Matching a target volume per atom in Zn2TeS (P3m1) by varying the strain along [1-100] under uniaxial stress

The target is a volume per atom of 23.228 Å³ for Zn2TeS (P3m1), to within 0.010 Å³. Runs with PBEsol in VASP at different values of the strain along [1-100] under uniaxial stress are used to locate it. The available settings for this search are -2.25, -1.5, -0.75 and 0 %, so the answer has to be taken from these alone.

Starting at 0 %, we obtain 23.446 Å³. Because stretching a crystal usually gives it more volume, a result that is too high tells us which side of the range to try next. We therefore choose -0.75 % and obtain 23.371 Å³. Based on a linear estimate through the last two runs, the target should lie at about -2.18 %. At -2.25 %, the nearest available setting, the result is 23.222 Å³. The result is close enough to the target of 23.228 Å³, and the search stops after three runs.